**Tuning the density of TiCu (P4/nmm) by biaxial strain in the (110) plane**

To pin down the biaxial strain in the (110) plane at which TiCu (P4/nmm) had a density of 6.89 g/cm³, within 0.02 g/cm³, a series of r2SCAN runs was made in the unnamed code. Only a fixed set of settings was available for the simulations: -3.6, -2.4, -1.2 and 0 %.

The search began at 0 %, which gave 6.56 g/cm³. With the current value too low, the search drew on a basic fact: stretching a crystal usually lowers its density. Following it, the next run was made at -1.2 % and gave 6.66 g/cm³.

According to a linear estimate from the last two points, the target lay at about -4.0 %. The run at -3.6 %, the nearest setting, gave 6.90 g/cm³. That settled it. The result lay within the tolerance, and three runs had been enough.